**Finding the pressure that gives ZnPtO3 (Cmcm) a wanted volume per atom**

We want the volume per atom of ZnPtO3 (Cmcm) to be 10.461 Å³, within 0.020 Å³, and vary the pressure to get there. The calculations use SevenNet-l3i5 in SevenNet 0.13.0. Possible runs are restricted to the settings 0, 2, 4 and 6 GPa.

Starting at 0 GPa, the value comes out as 10.770 Å³.

The value so far is too high. Since pressure lowers the volume per atom, the next setting should lie on the side that corrects this, so the next run uses 2 GPa. It gives 10.613 Å³.

A linear estimate through the two latest runs points to about 3.9 GPa. Taking the nearest setting, 4 GPa, we obtain 10.475 Å³.

Since this lies within the tolerance, the setting is accepted and the search ends.